For 10 crystals that contain lead, the mean nearest-neighbour distance is computed one by one with rev-vdW-DF2 using Quantum ESPRESSO 7.5, until a value of 2.135 Å within 0.040 Å is found.

Each candidate is listed with its mean atomic mass, which is known beforehand.

| candidate | mean atomic mass (u) |
|---|---|
| MgPb3O4 (I4mm) | 88.74 |
| SnPbCO (P3m1) | 88.48 |
| SnPbI4 (R-3m) | 138.92 |
| Ge3PbTeSe2S (Pm) | 92.84 |
| PbICl (Pnma) | 123.18 |
| GePbO2 (P4mm) | 77.96 |
| SnPbSeS (Pm) | 109.24 |
| Pb2SeS (Amm2) | 131.36 |
| Hf3Ge2Pb3C4 (P3m1) | 112.53 |
| SnPbSeS (P-6m2) | 109.24 |

The choice is guided by earlier results for crystals that contain lead, in which the mean nearest-neighbour distance is mostly larger where the mean atomic mass is higher.

Starting with SnPbSeS (Pm), the result is 2.736 Å.

Since the result is too high, a lower mean atomic mass is required. The candidate GePbO2 (77.96 u) gives 2.152 Å.

The crystal looked for is thus identified, its result matching the target of 2.135 Å.